## Searching crystals of four elements for a target mean nearest-neighbour distance

The aim is to find, among 11 crystals of four elements, a crystal with a mean nearest-neighbour distance of 2.0906 Å, accepted within 0.0200 Å. Each candidate is calculated separately with SevenNet-0, using SevenNet. The following table gives the mean atomic mass of every candidate, which is known in advance.

| candidate | mean atomic mass (u) |
|---|---|
| FeSnBi2O6 (R3) | 69 |
| GeSn2Te2Se (P3m1) | 107 |
| GaIn5As5P (Cm) | 87 |
| NaNiAgF4 (I4mm) | 38 |
| TaWCN (Pm) | 98 |
| GdAgSeO (I4_1md) | 90 |
| Sr4HfNb3O12 (P-1) | 50 |
| NaSc2AuO4 (C2/m) | 47 |
| NaZnHCl2 (Pmmm) | 32 |
| AlGa2BiO6 (Cm) | 47 |
| Hf2Ti2NbN5 (Imm2) | 62 |

Among crystals of four elements, a higher mean atomic mass has mostly gone with a larger mean nearest-neighbour distance in earlier results. This trend guides the choice of candidates.

For the first candidate, TaWCN, the calculation gives 2.1783 Å. Since the value is too high, a candidate with a lower mean atomic mass is chosen next. This is GaIn5As5P, whose mean atomic mass is 87 u, and its result is 2.5634 Å. With GaIn5As5P, the result moved away from the target instead of toward it. The mean atomic mass is a useful guide but not a complete one, and the search continues. To bring the value down, the next candidate should have a lower mean atomic mass. The choice is NaSc2AuO4, at 47 u, which gives 2.0777 Å. That meets the target of 2.0906 Å within the tolerance, and the search stops after three runs.